Tuning the lattice parameter c of Na3N (P6/mmm) through the share of N replaced by O

To find the share of N replaced by O at which Na3N (P6/mmm) has a lattice parameter c of 4.7026 Å, within 0.0030 Å, a series of MACE-MPA-0 calculations was run in MACE 0.3.16. Runs can be performed at 0, 8.33, 12.5 and 25 %, and at no settings in between.

Starting from 12.5 %, the first result is 4.7241 Å.

The first value lies above the target, but with only one point the direction is unclear. A second run at 0 % gives 4.6958 Å.

The runs at 0 % and 12.5 % lie on either side of the target, so 8.33 % is calculated next. This gives 4.7119 Å.

Both neighbouring settings, 0 % and 8.33 %, miss the tolerance, although the target of 4.7026 Å lies between their results. The search therefore reports 0 % as the closest, with 4.6958 Å. Interpolating linearly between the two results gives an estimate of about 3.5 %.

For reference, the runs described so far are listed below in the order of calculation.

```
share replaced (%),c (Å)
12.5,4.7241
0,4.6958
8.33,4.7119
```